This search covers 8 crystals of three elements. It seeks a minimum direct gap of 1.14 eV (tolerance 0.10 eV) and calculates it with TASK in GPAW 26.7.0 for one candidate at a time. Before these calculations, each structure was relaxed with LDA.

The mean atomic mass of each candidate is already known:

```
candidate  structure  mean atomic mass (u)
Na3PS4       P-42_1c                 28.52
LuNbO4         P-4m2                 55.31
Ga3AlN4        P-43m                 36.52
MgHfO3          P4mm                 50.16
Hg6SeS5         P3m1                120.23
GaIn5N6         P31m                 60.66
MgZnTe2          R3m                 86.22
Si7PbC8         P3m1                 31.24
```

Earlier results show a pattern for crystals of three elements. Those with a higher mean atomic mass mostly have a smaller minimum direct gap, which guides the next pick.

First: Ga3AlN4, with a minimum direct gap of 3.77 eV. Above the target. A higher mean atomic mass is tried with MgZnTe2 (86.22 u), which gives 2.84 eV. The result exceeds the target, so the search moves to a higher mean atomic mass: Hg6SeS5 (120.23 u) yields 0.29 eV. After three runs, the search stops without a result. The results so far and the rule behind the search put the mean atomic mass of the wanted crystal between 86.22 u and 120.23 u. No untried candidate lies in that range. The closest result was Hg6SeS5, with 0.29 eV.